This search looked for a crystal among 12 crystals that contain gallium whose minimum direct gap was 1.169 eV to within 0.100 eV. Each candidate was calculated separately with PBE in Quantum ESPRESSO.

The candidates and their known mean atomic mass were as follows.

| candidate | mean atomic mass (u) |
|---|---|
| Ga2InAs2P (Imm2) | 72.5 |
| LiGaO2 (Cmmm) | 27.2 |
| AlGa7N8 (Cm) | 39.2 |
| YGa3N4 (C2/m) | 44.3 |
| Ga2Ge2O7 (Fd-3m) | 36.1 |
| AlGa7As7P (Cm) | 66.9 |
| YScGaN3 (Pmmm) | 40.9 |
| Ga5AsP4 (Imm2) | 54.7 |
| GaPO4 (I-4) | 27.4 |
| Ga2TeS2 (I4_1md) | 66.2 |
| AlGa3O6 (R3) | 33.2 |
| Al3Ga2Sb5 (Cm) | 82.9 |

In earlier results for crystals that contain gallium, a smaller minimum direct gap was mostly found where the mean atomic mass was higher. This trend guided the search. The search began with GaPO4, whose minimum direct gap came out as 4.903 eV. To bring the value down toward the target, Al3Ga2Sb5 was taken next for its higher mean atomic mass of 82.9 u. The result was 0.573 eV. A straight line through the last two results put the target at a mean atomic mass of about 75.3 u. Of the remaining candidates, Ga2InAs2P came nearest, with 72.5 u, and it gave 0.236 eV. Contrary to the rule of thumb, Ga2InAs2P moved the result away from the target. This showed that mean atomic mass alone did not decide the outcome, and the search went on. Being too low, the value called for a crystal with a lower mean atomic mass. Ga5AsP4, at 54.7 u, was chosen and gave 1.213 eV. With a result within the tolerance around the target of 1.169 eV, this crystal was taken as the match after four runs.